# The pressure at which ZnS (zinc blende) reaches a chosen minimum direct gap

The minimum direct gap of ZnS (zinc blende) depends on the pressure, and the task is to find the setting at which it equals 2.99 eV within 0.02 eV. All calculations use rSCAN in GPAW 26.7.0. Runs can be carried out only at 0, 2.5, 5, 7.5 and 10 GPa, so the answer has to be found among these settings.

At 7.5 GPa, the first run gives a value of 3.09 eV. The value lies above the target. Since one run alone does not indicate the direction to take, a second calculation is done at 5 GPa, which gives 2.98 eV. With this result the target of 2.99 eV is met within the tolerance, and the search ends. A closer estimate follows from interpolating between the runs, which gives about 5.23 GPa for exactly 2.99 eV.